### Search for a target density in a set of crystals of space group P3m1 that contain ruthenium

Among 11 crystals of space group P3m1 that contain ruthenium, a crystal with a density of 15.886 g/cm³, within 0.200 g/cm³, is sought. The candidates are calculated individually with PBEsol in the unnamed code. The candidates and their mean atomic mass, which is already known, are given below.

```
candidate     mean atomic mass (u)
TbYZr2Cu4Ru4                 90.73
Sr3ZrRuSnO9                  47.86
Co5Ir5Ru2                   121.49
CuAgRu                       90.83
CoRu6Mo3                     95.32
NiCuRu                       74.44
NiRu6Mo3                     95.30
AlCuIrRu                     95.95
CoRu                         80.00
CuRu                         82.31
AlRu                         64.03
```

Among crystals of space group P3m1 that contain ruthenium, a higher mean atomic mass has in earlier results mostly gone together with a higher density. The search makes use of this tendency.

The search starts with AlCuIrRu, and the result is 11.922 g/cm³. The value lies below the target. Moving to a higher mean atomic mass, the next choice is Co5Ir5Ru2 (mean atomic mass: 121.49 u), with the result 16.020 g/cm³. This is the crystal that was sought, and the search ends here.